# Picking one crystal from crystals of three elements by its elastic constant C12

Goal: find which of 13 crystals of three elements has an elastic constant C12 of 165 GPa, within 7 GPa. The elastic constant C12 is calculated for one candidate at a time with PBEsol in Quantum ESPRESSO.

Known volume per atom of the candidates, taken from earlier calculations:

| candidate | volume per atom (Å³) |
|---|---|
| MgP2O6 (P4_2/mnm) | 8.0 |
| Al7As6P (R3m) | 22.5 |
| CaMgO2 (R-3m) | 11.4 |
| LiNi2Sn (Heusler) | 12.9 |
| Ti2AsC (R-3m) | 13.1 |
| K4CdSb2 (R-3m) | 43.0 |
| Ca3AsI3 (Pm-3m) | 33.1 |
| HfVGe2 (P4/mmm) | 17.5 |
| KZnAs (P6_3/mmc) | 25.7 |
| MgTiO3 (cubic perovskite) | 10.9 |
| SiGeSn2 (P-4m2) | 27.8 |
| ZrCoP (half-Heusler) | 14.9 |
| Ti2CN4 (P-3m1) | 10.3 |

Among crystals of three elements, a larger volume per atom has mostly gone with a lower elastic constant C12 in earlier results, so that guides which candidate to try.

First candidate: KZnAs, with an elastic constant C12 of 32 GPa. To raise the result, the next crystal has a smaller volume per atom: MgP2O6, at 8.0 Å³. Its calculation gives 213 GPa. Following a straight line through the last two results, a volume per atom of about 12.7 Å³ should fit. LiNi2Sn, with 12.9 Å³, is the nearest remaining and gives 124 GPa. Linear estimate from the last two results: a volume per atom of about 10.6 Å³. Next is Ti2CN4 (10.3 Å³), the closest left, with 165 GPa. This is the crystal sought, and the search ends.